The lattice parameter b of ZnSnO2 (Pm) is to reach 3.306 Å, within 0.001 Å, by choice of the pressure. Runs use rev-vdW-DF2 in VASP. Runs are possible only at the following settings: 0, 0.5, 1, 1.5 and 2 GPa.

The search starts at 0 GPa, with a result of 3.313 Å. The current value is too high. It is known that pressure usually shortens the lattice parameters. The next setting is therefore 0.5 GPa, giving 3.309 Å. A straight line through the last two runs reaches the target at about 0.88 GPa. The nearest available setting, 1 GPa, gives 3.307 Å. That is close enough to the target, so the search stops here.